The question here is which of 10 crystals of four elements has a density of 9.83 g/cm³, within 0.20 g/cm³. The density is calculated with HSE06 in the unnamed code, one candidate at a time.

The following table lists the known mean atomic mass of each candidate.

| candidate | structure | mean atomic mass (u) |
|---|---|---|
| AlGaCu2O4 | P2/m | 36.0 |
| Ga5As2PN2 | R3m | 55.7 |
| Sr2NiCuAs2 | P-6m2 | 74.6 |
| Ga2CuAgSe4 | I-4 | 78.3 |
| Sr2LiRuO6 | I4/m | 37.9 |
| Ti3Ta3SiGe2 | P-62m | 95.5 |
| NiAuPdSn | P3m1 | 120.2 |
| Ca2LiRuO6 | I4/m | 28.4 |
| Hf4PdPt3Ge4 | P-43m | 141.3 |
| InP2BrO4 | P4/mmm | 40.1 |

Among crystals of four elements, a higher mean atomic mass has mostly gone with a higher density in earlier results. We use this to pick the next candidate.

The first candidate is Ga5As2PN2, whose density comes out at 5.29 g/cm³.

Since the value falls short of the target, NiAuPdSn was taken next because of its higher mean atomic mass of 120.2 u. The result is 11.01 g/cm³.

From a linear estimate based on the last two results, the target should lie at a mean atomic mass of roughly 106.9 u. We take Ti3Ta3SiGe2, whose mean atomic mass of 95.5 u is nearest, and get 9.95 g/cm³.

So this is the crystal that was looked for, and no further candidates need to be checked.